Sought is the crystal among 13 films that contain rubidium with an ionisation energy of 3.636 eV, within 0.200 eV. The ionisation energy is calculated one candidate at a time with PBE in CP2K 2026.2. Relaxation of the crystal structures had been carried out with PBEsol in advance.

The table below lists the band gap of every candidate, as obtained in earlier calculations.

```
candidate	crystal structure	film	band gap (eV)
RbNaLi2O2(100)	Pmn2_1	5.2 Å	1.40
CsRbTiF6(11-20)	P3m1	12.1 Å	4.52
RbAuO2(100)	Cmcm	7.1 Å	0.79
Cs3RbI2Br2(10-10)	R-3m	4.5 Å	0.46
CsRb2K3Br6(11-20)	–	7 Å, Rb at the surface	3.80
Rb2NiF6(110)	Fm-3m	5.9 Å	1.90
CsRbCl2(10-10)	P-3m1	12.0 Å	4.53
RbYCdAs2(010)	Cmc2_1	7.5 Å	0.46
RbTlO(100)	P4/nmm	5.1 Å	1.28
RbLiF2(001)	C2/c	11.6 Å	5.21
CsRbNiF6(110)	F-43m	6.1 Å	1.90
RbK5Cl6(010)	C2/m	6.7 Å	4.06
Rb2CdCl4(100)	I4/mmm	5.2 Å	3.66
```

For films that contain rubidium, earlier calculations indicate that the ionisation energy is mostly higher where the band gap is larger. Candidates are selected with this in mind. The first candidate is CsRb2K3Br6(11-20), with an ionisation energy of 5.579 eV. This is too high, so a crystal with a smaller band gap is taken next: CsRbNiF6(110), with 1.90 eV. It gives 7.426 eV. Contrary to the rule of thumb, CsRbNiF6(110) lies further from the target, which shows that the band gap alone does not decide. The search goes on. Since the value is too high, Cs3RbI2Br2(10-10) is calculated next for its smaller band gap of 0.46 eV. The result is 2.926 eV. The linear estimate based on the last two results is a band gap of 0.69 eV. RbAuO2(100), with 0.79 eV, is the closest candidate left, and 3.652 eV is obtained. This crystal is therefore the one that was sought, and the search ends.